The aim is to find, among 15 sheets that contain chlorine, a crystal whose ionisation energy is 7.692 eV to within 0.060 eV. Candidates were calculated one after another using r2SCAN in VASP. Structural relaxation was carried out beforehand with PBE, and the resulting structures were used without further change. For each candidate, the band gap has already been calculated. These values are collected below.

| candidate | band gap (eV) |
|---|---|
| MgCdCl4 | 4.9 |
| LiAlCl4 | 5.4 |
| LiGaCl4 | 3.9 |
| CaCdCl4 | 4.7 |
| LiScCl4 | 3.6 |
| CrCl3 | 2.7 |
| CoCl2 | 1.6 |
| MgZnCl4 | 5.2 |
| Mg2Br3Cl | 5.7 |
| MnCl3 | 0.4 |
| CdSnCl4 | 3.4 |
| Zn2CdHgCl8 | 3.1 |
| LiInCl4 | 4.0 |
| FeCl3 | 1.5 |
| PbBrCl | 3.3 |

Earlier results for sheets that contain chlorine show that those with a larger band gap mostly have a higher ionisation energy. This tendency guides the choice of the next candidate. A first calculation on CaCdCl4 yields 8.450 eV. To lower the result, a candidate with a smaller band gap is needed. CrCl3, at 2.7 eV, gives 7.653 eV. Since the value is within the tolerance, this crystal is identified as the one sought, and no further candidates need to be examined.